Strain along [0001] under uniaxial stress as a control on the mean nearest-neighbour distance of CaAl2GaAs (P3m1)

Using PBE in VASP, we searched for the strain along [0001] under uniaxial stress giving a mean nearest-neighbour distance of 2.637 Å for CaAl2GaAs (P3m1), to within 0.001 Å. The search was limited to the settings for which runs were possible, namely -3, -2, -1 and 0 %.

The search began at 0 %, with a result of 2.642 Å. Because stretching a crystal usually moves its atoms apart, and the value so far was too high, we moved to -1 %. It gave 2.638 Å. This met the target of 2.637 Å within the tolerance after two runs in total.